**Finding a crystal of chosen Debye temperature among crystals that contain iodine**

This brief searches 9 crystals that contain iodine for a Debye temperature of 132 K within 6 K. Candidates are calculated one by one with PBEsol in VASP. The mean nearest-neighbour distance of each candidate, from earlier calculations, is listed below.

| candidate | structure | mean nearest-neighbour distance (Å) |
|---|---|---|
| Li2AgI3 | Cmc2_1 | 2.747 |
| Na2HI | P4/mmm | 2.984 |
| Cs2RbI3 | P-3m1 | 3.843 |
| Na4SrSe2I2 | P4/mmm | 2.919 |
| Cs3RbI2Br2 | I4mm | 3.715 |
| Li2HI | P4/mmm | 2.657 |
| K2HI | P4/mmm | 3.329 |
| Li6I3N | P-3m1 | 2.456 |
| Ba2PI | R-3m | 3.283 |

Earlier results for crystals that contain iodine show that those with a larger mean nearest-neighbour distance mostly have a lower Debye temperature, which guides the choice. The first candidate is Li6I3N, with a Debye temperature of 268 K. The last result is too high, so a crystal with a larger mean nearest-neighbour distance comes next: K2HI, at 3.329 Å. It gives 173 K. A straight line through the last two results puts the target at a mean nearest-neighbour distance of about 3.706 Å. Of those left, Cs3RbI2Br2 comes nearest (3.715 Å) and gives 128 K. Close enough to 132 K, so this crystal is the one looked for.